Finding the share of O replaced by N that gives BaCuO2 (Cmcm) a desired density of states near the Fermi level

For BaCuO2 (Cmcm), we searched for the share of O replaced by N that brings the density of states near the Fermi level to 0.45 states/eV per atom, allowing a deviation of 0.01 states/eV per atom, using PBEsol as implemented in CP2K. Before the calculations reported here, each structure was relaxed with r2SCAN. Runs are available at 0, 6.25, 12.5 and 25 % and at no other settings.

Beginning at 6.25 %, we find 0.28 states/eV per atom. This is too low, and a single run does not tell us which way to go, so we made a second run at 25 %. It gives 0.45 states/eV per atom. This meets the target of 0.45 states/eV per atom within the tolerance, which concludes the search.